Among 9 point defects in crystals that contain titanium, the search looks for one with a change in volume per atom of 0.51 %, within 0.09 %. Each candidate is calculated separately with r2SCAN+SOC in the unnamed code.

Earlier calculations provide the distance to the site's neighbours for the candidates as follows.

| candidate | crystal structure | defect | mean distance to neighbours (Å) |
|---|---|---|---|
| Ti3WC4 | R-3m | Zr-doped, cell of 32 atoms | 2.243 |
| Ti3Au | Pm-3n | 12.5% Ni | 2.781 |
| Ti4Co7Ge6 | Im-3m | 8.33% Sb | 2.477 |
| Hf2Ti5N7 | C2/m | Sn-doped, cell of 28 atoms | 2.187 |
| Ti10Ga6C | P-31m | 10% Ta | 2.696 |
| Ti3Pd5 | P4/mmm | Nb-doped, cell of 32 atoms | 2.932 |
| TiFe4Si3 | P4/mmm | Sb-doped, cell of 32 atoms | 2.461 |
| Ti2N | rutile | 12.5% Hf | 2.173 |
| Ti5Si3 | P6_3/mcm | Hf-doped, cell of 48 atoms | 2.668 |

Earlier results for point defects in crystals that contain titanium show that those with a larger distance to the site's neighbours mostly have a smaller change in volume per atom. The search uses this to choose the next candidate.

Calculation of Ti4Co7Ge6 with 8.33% Sb comes first and gives 1.71 %.

To lower the result, the search moves to a larger distance to the site's neighbours, choosing Ti10Ga6C with 10% Ta (2.696 Å). Its result is 0.45 %.

This crystal is the one that was looked for, and the search ends after two runs.